The pressure at which the volume per atom of NbCoO4 (Cmmm) reaches 9.74 Å³, within 0.03 Å³, is sought by calculations with WC in Quantum ESPRESSO. Only the settings 0, 5, 10 and 15 GPa are available for runs.

The initial calculation is performed at 0 GPa and yields 10.10 Å³. Because pressure lowers the volume per atom, and the value so far is too high, the search was moved to 10 GPa. A value of 9.74 Å³ was found. With this, 9.74 Å³ is reached within the tolerance, and no further setting is tried.